Going through crystals that contain scandium for one with the wanted maximum zone-centre phonon frequency without LO shift

Task: among 15 crystals that contain scandium, find one with a maximum zone-centre phonon frequency without LO shift of 249.2 cm⁻¹ to within 20.0 cm⁻¹. Candidates are calculated one after another with PET-OMat-S in UPET.

The table below gives the mean nearest-neighbour distance of each candidate, taken from earlier calculations.

| candidate | structure | mean nearest-neighbour distance (Å) |
|---|---|---|
| YSc3In3N7 | I4mm | 2.27 |
| CaScBiTe2Se2 | P2/m | 2.85 |
| Sc2Si2O7 | Fd-3m | 1.86 |
| Sc2BiP | P6_3/mmc | 2.74 |
| Sc2InB2N5 | R-3m | 2.07 |
| Sc4In3N7 | Cm | 2.26 |
| YScGaN3 | P3m1 | 2.26 |
| ScAlGaN3 | I4mm | 2.04 |
| Sc3HfCu8 | R3m | 2.64 |
| ScZr2Al | Heusler | 3.01 |
| Sc4InBP6 | P3m1 | 2.43 |
| Sc2Ni2I3N3 | P-6m2 | 2.30 |
| ScAlIn2N4 | R3m | 2.23 |
| ScGaBN3 | P-3m1 | 1.83 |
| Y2Sc6CN | Fm-3m | 2.52 |

Earlier work on crystals that contain scandium suggests a rule of thumb: where the mean nearest-neighbour distance is larger, the maximum zone-centre phonon frequency without LO shift is mostly lower. We follow it here.

First candidate: Sc4InBP6, with a maximum zone-centre phonon frequency without LO shift of 664.2 cm⁻¹. Too high, so we chose ScZr2Al, with a larger mean nearest-neighbour distance of 3.01 Å. It gives 240.8 cm⁻¹. So this crystal is the one the search was after. Done after two runs.